Finding the strain along [001] under uniaxial stress that gives AlB2AsP2 (I-4m2) a chosen band gap

In this part I wanted to find out at which strain along [001] under uniaxial stress the band gap of AlB2AsP2 (I-4m2) reaches 0.43 eV, within 0.01 eV. To answer this I ran calculations with WC in GPAW 26.7.0. My calculations are limited to the settings 0, +0.5, +1 and +1.5 %.

For a starting point I chose 0 %. This gave 0.47 eV. The starting setting was already at the limit of the range, and the value was too high, so only one direction was left to search. The run with +1 % gave 0.40 eV. Using the last two runs for a linear estimate, I expected the target at roughly +0.57 %. At +0.5 %, the closest setting I had, the result was 0.43 eV. Because this result is within the tolerance of the target, I did not need any further runs.